# A screen of crystals that contain caesium for a target minimum direct gap

The search covers 9 crystals that contain caesium. Its aim is a minimum direct gap of 1.917 eV, within 0.200 eV. Each step is one calculation with RPBE in GPAW 26.7.0. Before these calculations, all structures were relaxed with PBE.

Already known for all candidates is the mean atomic mass. It appears in the table.

| candidate | structure | mean atomic mass (u) |
|---|---|---|
| CsInTeSe | Fmmm | 113.6 |
| CsKF2 | P4/mmm | 52.5 |
| Cs3BiSbCl9 | P3m1 | 74.9 |
| Cs2Pb2Br3Cl3 | P-4m2 | 102.6 |
| Cs3KAg2Sb2 | Pm | 112.1 |
| CsGaTeSe | Fmmm | 102.3 |
| Cs2RbYF6 | Fm-3m | 55.4 |
| Cs3KAg2As2 | Pm | 100.4 |
| Cs3ICl2 | P-6m2 | 99.4 |

Among crystals that contain caesium, a higher mean atomic mass mostly goes with a smaller minimum direct gap. This rule comes from earlier results. It is used to pick the next candidate.

The first candidate is CsInTeSe. Its minimum direct gap comes out as 1.672 eV. The result falls short. Next comes Cs3KAg2Sb2, with a lower mean atomic mass of 112.1 u. The calculation gives 1.199 eV. The calculation for Cs3KAg2Sb2 did not bring the target closer. Clearly the mean atomic mass does not decide alone. The search continues. A result that is too low calls for a lower mean atomic mass. The candidate Cs2Pb2Br3Cl3 has 102.6 u. It yields 2.032 eV. This crystal is the one that was looked for.